Question: for which strain along [001] under uniaxial stress is the mean nearest-neighbour distance of Ni8Si3Ge (Pm) equal to 2.303 Å, within 0.002 Å? I settle it with calculations at the PBE level in SIESTA. Runs are only possible at -3.6, -2.4, -1.2 and 0 %.

My first calculation is at 0 %, and the result is 2.343 Å. -1.2 % is the next setting I try, because the value is too high and stretching a crystal usually moves its atoms apart. It yields 2.335 Å.

Still not far enough. I move on to -2.4 % and obtain 2.320 Å. The straight line through the last two runs crosses the target at about -3.8 %. I therefore calculate at -3.6 %, the nearest setting, which yields 2.302 Å. This is within the tolerance, so the search ends here after four runs.